The aim was a minimum direct gap of 1.914 eV for CdTe (zinc blende), within 0.030 eV, by varying the thickness of a film with (110) faces. Calculations used PBE in Quantum ESPRESSO. Only 4.7, 7, 9.3 and 11.7 Å are available as settings for the runs.

At 9.3 Å, the result is 1.365 eV.

Too low. The next run, at 7 Å, shows which way to go: it gives 1.446 eV.

The target was not yet reached, so we went on to 4.7 Å. It gives 1.919 eV.

This meets the target within the tolerance. The search required three runs.